This search goes through 12 crystals that contain silicon for a mean nearest-neighbour distance of 2.467 Å, within 0.010 Å. PBEsol calculations in VASP 6.6.1 treat one candidate at a time. Known mean atomic mass of the candidates:

| candidate | structure | mean atomic mass (u) |
|---|---|---|
| Si8SnC | R3m | 35.5 |
| Ti7PdSi8 | Pm | 41.6 |
| VSiGe | Fdd2 | 50.6 |
| BaNa2SiS4 | I-42m | 42.5 |
| Si2Ge3SnSb8 | Pm | 97.6 |
| HfTiTa2Si4 | R3m | 87.6 |
| Pd3RuSi3Ge | R3 | 72.2 |
| HfSiSe | P4/nmm | 95.2 |
| ZrNiPt2Si4 | Pm | 81.6 |
| Ni3Si2 | P-6m2 | 46.4 |
| CdAg2SiTe4 | I-4 | 108.3 |
| Pt2WSi3 | Pmc2_1 | 109.7 |

The choice is guided by earlier results for crystals that contain silicon: where the mean atomic mass is higher, the mean nearest-neighbour distance is mostly larger as well.

The first candidate is VSiGe, with a mean nearest-neighbour distance of 2.502 Å.

Above the target. Ti7PdSi8 has a lower mean atomic mass, 41.6 u, and gives 2.461 Å.

This is the crystal that was looked for, so the search ends.